This section determines the strain along [100] under uniaxial stress at which PtSi (Pnma) has a volume per atom of 14.83 Å³, within 0.01 Å³, using PBEsol in VASP. Calculations can only be run at -1, 0, +1 and +2 %.

The first run, at 0 %, gives 14.89 Å³. Because stretching a crystal usually gives it more volume, a value that is too high calls for a move toward -1 %. The run there gives 14.84 Å³. Since the result falls within the tolerance of the target, the search ends.